Search over biaxial strain in the (001) plane for a target minimum direct gap of Sc5InN6 (Cmmm)

This search looked for the biaxial strain in the (001) plane that brought the minimum direct gap of Sc5InN6 (Cmmm) to 0.453 eV, within 0.005 eV, using PBE calculations in CP2K. The crystal structures had been relaxed with PBEsol before these calculations. The calculations could be set up only at the following settings: -3, -2, -1 and 0 %.

The first run, at 0 %, gave 0.487 eV.

The value from the first run, made at the edge of the available settings, was too high. This left settings on one side only. −1 % came next and gave 0.456 eV.

Since this lay within the tolerance, the search was complete.